### Selection of a crystal from crystals that contain calcium by its band gap

A band gap of 1.71 eV, with a tolerance of 0.10 eV, is to be found among 14 crystals that contain calcium. Each candidate is calculated separately with WC in GPAW 26.7.0. Geometries were taken from a previous relaxation with PBEsol.

The following table lists the mean atomic mass of the candidates, which is known beforehand.

| candidate | structure | mean atomic mass (u) |
|---|---|---|
| Ca2Si2As2PBr3 | Cm | 55.7 |
| Ca2HfPbO6 | I4/m | 56.2 |
| CaMnSn | P4/nmm | 71.2 |
| Ca4PdO6 | R-3c | 33.0 |
| CaCu5 | P6/mmm | 59.6 |
| Ca4PdSe6 | R-3c | 67.3 |
| CaTaO3 | cubic perovskite | 53.8 |
| CaCdPb | P-62m | 119.9 |
| Ca2TiMnO6 | P4/mmm | 27.9 |
| CaZrAl2O6 | R32 | 28.1 |
| CaBe2As2 | P-3m1 | 41.6 |
| BaCaTi2O6 | Fm-3m | 36.9 |
| CaAlCd | P-62m | 59.8 |
| Ca2TiSnO6 | I4/m | 34.3 |

For crystals that contain calcium, earlier results show that a higher mean atomic mass mostly goes with a smaller band gap. This was used to guide the choice.

CaAlCd was calculated first and gives 0.00 eV. The value is too low. A candidate with a lower mean atomic mass, CaZrAl2O6 at 28.1 u, was calculated next and yields 3.71 eV. The linear estimate based on the last two points gives a mean atomic mass of about 45.2 u. Among the candidates not yet calculated, CaBe2As2 is closest at 41.6 u. It gives 0.57 eV. A straight line through the last two results puts the target at a mean atomic mass of about 36.7 u. Of the remaining candidates, BaCaTi2O6 comes nearest (36.9 u), and it gives 1.84 eV. No crystal meeting the criterion was identified in four runs. The required mean atomic mass is estimated to lie between 36.9 u and 41.6 u, judging from the results obtained and the rule followed in the search. None of the candidates not yet computed has a value in that range. The best result was recorded for BaCaTi2O6: 1.84 eV.